The aim is to find which of 10 crystals of space group P4/nmm has a bulk modulus of 147 GPa, within 3 GPa. The bulk modulus is calculated with PBEsol in the unnamed code, one candidate at a time. Each candidate's mean nearest-neighbour distance, as obtained in earlier calculations, is given in the table.

| candidate | mean nearest-neighbour distance (Å) |
|---|---|
| ThBi2 | 3.24 |
| HfNbN | 2.17 |
| ZrAg | 2.88 |
| ZrTiSi | 2.69 |
| MnZnGe | 2.49 |
| ZrTiCu | 2.68 |
| HfTiGe | 2.63 |
| TaSiP | 2.54 |
| HfSiS | 2.58 |
| Cu2AuPdSn2 | 2.64 |

Earlier results for crystals of space group P4/nmm show that those with a larger mean nearest-neighbour distance mostly have a lower bulk modulus, which guides the choice.

The search begins with HfNbN, at 224 GPa. This is too high, so a crystal with a larger mean nearest-neighbour distance is next: ZrTiCu, at 2.68 Å. It gives 121 GPa. Linear estimation from the last two results suggests a mean nearest-neighbour distance near 2.55 Å. Among the remaining crystals, TaSiP with 2.54 Å is closest and gives 190 GPa. The last two results, joined by a straight line, point to a mean nearest-neighbour distance of about 2.63 Å. The nearest candidate left is HfTiGe (2.63 Å), which gives 122 GPa. A linear estimate from the last two results gives a mean nearest-neighbour distance of about 2.60 Å. The closest remaining candidate, HfSiS at 2.58 Å, yields 147 GPa. The result meets the target of 147 GPa within tolerance, and the search ends with this crystal after five runs.